Search for a target density among crystals of space group C2/m that contain nitrogen

Question: which of the 12 crystals of space group C2/m that contain nitrogen has a density of 9.808 g/cm³, within 0.200 g/cm³? I calculate the density with r2SCAN in GPAW, one candidate at a time.

For all candidates the mean atomic mass is known beforehand, as listed here:

```
candidate	mean atomic mass (u)
ZrTi5N6	34.55
Hf2Ti2VN5	57.37
ZrTi6N7	34.03
ZrHf6N7	90.02
Sc3In2N5	43.45
Hf3N4	84.50
Y2Sc3InN6	42.63
YScN2	40.47
HfTiN2	63.59
Hf2Ti3N5	57.06
Zr3HfN4	63.52
WMo3N2	83.28
```

For crystals of space group C2/m that contain nitrogen, earlier results suggest that the density is mostly higher where the mean atomic mass is higher. I pick candidates on that basis.

The first crystal I calculate is Hf3N4, with a density of 10.672 g/cm³.

Since the value is too high, I pick WMo3N2, whose mean atomic mass is lower at 83.28 u. Result: 11.431 g/cm³.

The result for WMo3N2 moved away from the target, against the rule of thumb, so mean atomic mass is not all that counts. I carry on. Since the value is too high, I pick HfTiN2, whose mean atomic mass is lower at 63.59 u. Result: 9.858 g/cm³.

This is the crystal sought. Search finished after three runs.